What we set out to find was the biaxial strain in the (0001) plane that brought the in-plane stress of SiGe2Sn (P3m1) to -1.563 GPa within 0.200 GPa, using PET-OMat-S calculations in UPET 0.3.1. Only the settings -1.5, -0.75, +0.75 and +1.5 % are admissible for the calculations.

We opened with a run at +1.5 %. It returned 1.844 GPa.

Since more stretching needs more tensile stress, and our value was too high, we went to -0.75 % next. It came out at -0.942 GPa.

Joining the last two results with a straight line pointed to about -1.25 % for the target. The run at -1.5 %, the nearest available setting, gave -1.932 GPa.

So the search ended without a setting that hit -1.563 GPa. The results for -1.5 % and -0.75 % sat on either side of it, and no setting lay between those two. Neither was within the tolerance. The nearer was -1.5 %, giving -1.932 GPa. By linear interpolation the target would have been reached at about -1.22 %.